Which of 12 crystals that contain ruthenium has a maximum zone-centre phonon frequency without LO shift of 684 cm⁻¹, within 20 cm⁻¹? The maximum zone-centre phonon frequency without LO shift is calculated with MACE-MPA-0 in MACE 0.3.16, one candidate at a time.

The mean atomic mass is already known for every candidate:

| candidate | structure | mean atomic mass (u) |
|---|---|---|
| Ba2SrRuS6 | R-3 | 66 |
| NaLaRu2O6 | Imm2 | 46 |
| VRuN | I-4m2 | 55 |
| CuRu | C2/m | 82 |
| CuRu2Sn | Heusler | 96 |
| KHf2RuO6 | C2/m | 59 |
| PtRu2 | Immm | 132 |
| Ca2NbRuO6 | P4/mmm | 37 |
| PtRu | P4/mmm | 148 |
| TaNbRu2 | Pmmm | 119 |
| SrCaRu2O6 | I-42m | 43 |
| Co3Ru2Si10 | R-3m | 44 |

Within crystals that contain ruthenium, earlier results indicate that the maximum zone-centre phonon frequency without LO shift is mostly lower where the mean atomic mass is higher. This guides which candidate comes next.

First calculated is PtRu: 158 cm⁻¹. A lower mean atomic mass should raise the result, so KHf2RuO6 (59 u) follows and gives 698 cm⁻¹. That matches the target of 684 cm⁻¹, so this is the crystal sought. The search ends after two runs.